**How the strain along [11-20] under uniaxial stress can be chosen to give AlGaIn2P4 (R3m) a required volume per atom**

The task is to find the strain along [11-20] under uniaxial stress at which AlGaIn2P4 (R3m) has a volume per atom of 23.882 Å³, allowing a deviation of 0.020 Å³. To do so, we perform calculations with GFN1-xTB in tblite 0.8.0. The available settings are limited to -2.4, -1.2, 0, +1.2 and +2.4 %, and the answer must be sought among these.

To begin with, we try +1.2 %, and the result is 23.997 Å³.

The value so far is too high. We know that stretching a crystal usually gives it more volume, so the next setting to try is −1.2 %. It gives 23.762 Å³.

A linear estimate from the last two runs places the target near 0.0 %. The closest setting we can use is 0 %, and there the result is 23.882 Å³.

The value agrees with the target of 23.882 Å³ within the tolerance, which concludes the search after three runs.